The task is to determine the pressure that brings the lattice parameter c of GeSn (wurtzite) to 7.1004 Å within 0.0030 Å. All runs use r2SCAN in the unnamed plane-wave code. Runs are available only at the following settings: 0, 0.5, 1 and 1.5 GPa.

A first calculation at 0 GPa returns 7.1214 Å.

Pressure usually shortens the lattice parameters. With the value too high, this points to 0.5 GPa as the next setting. Result: 7.1010 Å. This is within tolerance of the target, and the search ends.